The question addressed here is which of 9 crystals of space group I-4m2 that contain nitrogen reaches a maximum zone-centre phonon frequency without LO shift of 721.43 cm⁻¹, with a tolerance of 10.00 cm⁻¹. It is answered by calculating the maximum zone-centre phonon frequency without LO shift with MACE-MPA-0 in MACE, candidate by candidate. Earlier calculations provide the mean nearest-neighbour distance for every candidate, as given in the following table.

```
candidate   mean nearest-neighbour distance (Å)
Sc2InBN4                                  1.873
LaTaCd2N4                                 2.213
In3SbN2                                   2.324
YScIn2N4                                  2.289
RuWN                                      2.056
Ta2Mo2CN                                  2.071
Ti2Mo2CN                                  2.055
Ta2Bi3N3O4                                2.172
TiMoN                                     2.092
```

Earlier results for crystals of space group I-4m2 that contain nitrogen show that those with a larger mean nearest-neighbour distance mostly have a lower maximum zone-centre phonon frequency without LO shift. This trend guides the choice of the next candidate.

1. The first candidate is TiMoN, whose maximum zone-centre phonon frequency without LO shift comes out as 592.38 cm⁻¹.
2. This lies below the target. With its smaller mean nearest-neighbour distance of 1.873 Å, Sc2InBN4 is calculated next and gives 846.48 cm⁻¹.
3. That is too high, so the next candidate has a larger mean nearest-neighbour distance: Ti2Mo2CN, at 2.055 Å. It gives 714.88 cm⁻¹.

The result is within the tolerance, and the search ends with this crystal.